## Target effective hole mass: a search through crystals of four elements

Goal: among 8 crystals of four elements, a crystal with an effective hole mass of 2.58 mₑ (within 0.10 mₑ). Each candidate was run singly with PBE in GPAW. For each candidate the band gap had been calculated before. The table gives these values.

```
candidate,band gap (eV)
ZnCdPb6Se8 (P2/m),0.44
Cs2Sn2I3Cl3 (Pmmm),0.32
Mg2Ge2AsP3 (C2),1.32
SrSc2HfO6 (P4/mmm),1.65
LuYSi2O7 (C2),4.78
Na2LaLuS4 (C2/m),2.41
Cs4LiAgBi2 (Amm2),0.62
RbKPd3Te4 (Fdd2),0.44
```

Earlier results for crystals of four elements showed that those with a larger band gap mostly had a larger effective hole mass. This guided the choice of candidates.

A first calculation on Mg2Ge2AsP3 gave an effective hole mass of 0.24 mₑ. Below target, so the search went to LuYSi2O7, whose band gap of 4.78 eV is larger. Result: 2.63 mₑ. That matched the target of 2.58 mₑ within the tolerance, and the search among crystals stopped here.